The target is a minimum direct gap of 2.076 eV for ZnS (zinc blende), with a tolerance of 0.002 eV. The setting varied is the biaxial strain in the (111) plane. Each run uses LDA in CP2K. Calculations are available only at -1, -0.5, 0, +0.5 and +1 %.

The first run is at 0 %. It gives 2.062 eV. This value is too low. One run does not show which way to go. A second run is therefore made at −0.5 %. It gives 2.073 eV. The direction is right, the step too short. The next setting is −1 %. It yields 2.081 eV. Settings −1 % and −0.5 % are neighbours. One result lies above 2.076 eV, the other below it. Both are outside the tolerance. The closer result belongs to −0.5 % and is 2.073 eV. A linear estimate places the target at about −0.69 %.

For reference, the following table gives every run in the order in which it was made.

```
strain (%)  minimum direct gap (eV)
0                             2.062
−0.5                          2.073
−1                            2.081
```